The aim is to find the biaxial strain in the (001) plane at which the density of SiGeO4 (I-4) reaches 2.88 g/cm³, within 0.01 g/cm³. Calculations with PET-MAD-S 1.6 in UPET 0.3.1 answer this. The available runs cover the settings 0, +0.75, +1.5 and +2.25 %. No other setting can be run.

A first calculation is made at 0 %. It yields 2.97 g/cm³.

The value obtained so far was too high. It is known that stretching a crystal usually lowers its density. The next run therefore used +1.5 %, on the side this points to. It gave 2.91 g/cm³.

Following a straight line through the two latest results, the target should lie near +2.25 %. The run is made at +2.25 % and yields 2.88 g/cm³.

This value is within the tolerance. The search ends after three runs.